Finding the share of P replaced by As at which ZnSiP2 (I-42d) reaches a target longitudinal speed of sound

We look for the share of P replaced by As at which ZnSiP2 (I-42d) has a longitudinal speed of sound of 5.57 km/s. A difference of 0.08 km/s is allowed. The runs use PET-OMAD-S in UPET 0.3.1. The choice is limited to 0, 25, 50, 75 and 100 %. A run at a setting in between is not possible.

The first run, at 25 %, gives 6.31 km/s. We are above the target. To find the direction, we also run at 50 %. This gives 5.86 km/s.

A linear estimate puts the target at about 66 %. We choose the nearest setting, 75 %. The run gives 5.54 km/s. This meets the target. The search is over after three runs.